This search varies the strain along [0001] under uniaxial stress for NbAl5 (P6_322) until its transverse strain comes within 0.06 % of 0.60 %. Each run uses PBE in the unnamed plane-wave code. Runs are possible only at -1.6, -0.8, +0.8 and +1.6 %.

The first try uses +0.8 % and yields -0.28 %. With the value too low, the search turns to -0.8 %, because a crystal that is stretched in one direction usually shrinks across it. The run gives 0.30 %. The last two runs, joined by a straight line, point to about -1.63 %. The next run, at -1.6 %, the nearest available setting, gives 0.61 %. At -1.6 %, with 0.61 %, the target of 0.60 % is met. The search takes three runs.

This table collects the runs described above and keeps their original order.

\begin{tabular}{lr}
\hline
strain (\%) & transverse strain (\%) \\
\hline
0.8 & -0.28 \\
-0.8 & 0.30 \\
-1.6 & 0.61 \\
\hline
\end{tabular}